The volume per atom of crystals that contain oxygen and the search for a specified value

The task is to identify which of 16 crystals that contain oxygen has a volume per atom of 9.964 Å³, within 0.200 Å³. The volume per atom is calculated with PBEsol in Quantum ESPRESSO 7.5, one candidate at a time. The candidates are listed below together with their mean atomic mass, which is known beforehand.

```
candidate	mean atomic mass (u)
CaLaTiAlO6 (F-43m)	35
TiSiO4 (Pmmm)	23
MgWPb2O6 (Fm-3m)	72
K3TaSb2O9 (Cmmm)	46
Ba2ZrNb3Pb2O12 (I4mm)	63
TaInO4 (Cmcm)	60
MgCd3O4 (P-43m)	53
Ba2ZrTiO6 (P4mm)	51
LiVO2 (R-3m)	22
SrMoO3 (cubic perovskite)	46
Tl3Cu5O4 (C2)	83
BaGeO3 (P6_3/mmc)	52
V2GaAgO6 (P4/mmm)	38
Ba3Ge2B6O16 (P-1)	33
SrMgZrVO6 (F-43m)	35
NaLiMn2O4 (Pmm2)	25
```

In earlier results for crystals that contain oxygen, the crystals with a higher mean atomic mass mostly also have a larger volume per atom. The search makes use of this. V2GaAgO6 is calculated first. Its volume per atom is 10.483 Å³. As the result exceeds the target, the next candidate should have a lower mean atomic mass. CaLaTiAlO6, at 35 u, is chosen and yields 10.990 Å³. The result for CaLaTiAlO6 moved away from the target, contrary to the rule of thumb. The mean atomic mass is evidently not the only factor, and the search continues. Since the result is too high, the search moves to a lower mean atomic mass. The candidate NaLiMn2O4, whose mean atomic mass is 25 u, gives 9.939 Å³. NaLiMn2O4 meets the target with 9.939 Å³, after three runs.